**Finding the biaxial strain in the (001) plane that gives ErYV2O8 (I-4) a chosen mean nearest-neighbour distance**

For ErYV2O8 (I-4), we look for the biaxial strain in the (001) plane at which the mean nearest-neighbour distance comes to 1.8632 Å, within 0.0009 Å. Each run is a calculation with MACE-MPA-0+D3(BJ) in MACE. Calculations are available only at the following settings: -1.5, 0, +1.5 and +3 %.

A first run at +3 % yields 1.8651 Å. The value so far is too high. Since stretching a crystal usually moves its atoms apart, the next setting should lie on the side this indicates, so we try +1.5 %. It gives 1.8629 Å. The search therefore ends after two runs, since the result is within the tolerance. If we interpolate between the runs, exactly 1.8632 Å corresponds to about +1.70 %.